Which share of Rh replaced by Cu brings the mean nearest-neighbour distance of Rh (fcc) to 2.5707 Å? We accept results within 0.0080 Å. Each run is done with VASP at the PBEsol level. Runs are only possible at 0, 25, 50, 75 and 100 %.

The first run, at 100 %, gives 2.5224 Å.

Run one sat at the edge of the available settings. The value it gave was too low. So the search can only move one way from here. Next up is 75 %, which gives 2.5703 Å.

This value is close enough to the target of 2.5707 Å. The search took two runs.